Thickness of a film with (10-10) faces needed for a given mean nearest-neighbour distance of CdS (wurtzite)

Which thickness of a film with (10-10) faces gives CdS (wurtzite) a mean nearest-neighbour distance of 2.4906 Å, within 0.0020 Å? Runs with r2SCAN in VASP are used to find it. Runs are available only at 3.6, 7.1, 10.7 and 14.3 Å.

Run one is at 7.1 Å and gives 2.4686 Å.

This is below the target. A second run at 14.3 Å is needed to see the trend. It gives 2.5033 Å.

The runs at 7.1 Å and 14.3 Å lie on either side of the target. The next setting, 10.7 Å, lies between them. The result is 2.4897 Å.

This is within the tolerance of the target, so the search stops.

The table below lists all runs described above, in the order in which they were made.

```
thickness (Å)	mean nearest-neighbour distance (Å)
7.1	2.4686
14.3	2.5033
10.7	2.4897
```